Selecting among crystals that contain tin by band gap

Which of 16 crystals that contain tin has a band gap of 2.769 eV, within 0.100 eV? The band gap is determined for one candidate at a time with VASP using r2SCAN. The structures had been optimised beforehand with PBE, a different method from that of the present calculations. For all candidates the mean atomic mass is available in advance, as the following table shows.

```json
[
  {"candidate": "ZrSiSn2O8 (C2/m)", "mean atomic mass (u)": 40},
  {"candidate": "Hg2Sn2Te3Se (P4/mmm)", "mean atomic mass (u)": 138},
  {"candidate": "Zr2SiSnO8 (I-4m2)", "mean atomic mass (u)": 38},
  {"candidate": "Co3Ni5Mo4Sn4 (P-43m)", "mean atomic mass (u)": 83},
  {"candidate": "Mg4SiSnO8 (C2/m)", "mean atomic mass (u)": 27},
  {"candidate": "Si3Ge8SnPb2 (Cm)", "mean atomic mass (u)": 86},
  {"candidate": "Ca2ZrSnO6 (P4/mmm)", "mean atomic mass (u)": 39},
  {"candidate": "SrSn2PbO6 (Pmm2)", "mean atomic mass (u)": 63},
  {"candidate": "MgSn4O5 (R3m)", "mean atomic mass (u)": 58},
  {"candidate": "MgZnSn2O6 (Pmc2_1)", "mean atomic mass (u)": 42},
  {"candidate": "La2CdSn (Amm2)", "mean atomic mass (u)": 127},
  {"candidate": "InAuSn3 (Cc)", "mean atomic mass (u)": 134},
  {"candidate": "SrTi2SnO6 (Fm-3m)", "mean atomic mass (u)": 40},
  {"candidate": "ZrSnPb2O6 (Pmm2)", "mean atomic mass (u)": 72},
  {"candidate": "Au3PtSn2Bi2 (P3m1)", "mean atomic mass (u)": 180},
  {"candidate": "Sn4SeS7 (R3m)", "mean atomic mass (u)": 65}
]
```

Earlier results for crystals that contain tin show that those with a higher mean atomic mass mostly have a smaller band gap, and this trend guided the choice of candidates.

The first calculation, for Ca2ZrSnO6, returns 3.259 eV.

Because the last value is too high, MgSn4O5 is chosen next for its higher mean atomic mass of 58 u, yielding 0.395 eV.

On a linear estimate from the two latest results, the target corresponds to a mean atomic mass of roughly 42 u, so MgZnSn2O6 (42 u), the closest of those left, is calculated next and yields 2.036 eV.

Since the target is undershot, the next candidate is ZrSiSn2O8, whose mean atomic mass is lower at 40 u, and it returns 2.826 eV.

The crystal thus satisfies the requirement, and the search concluded after four runs.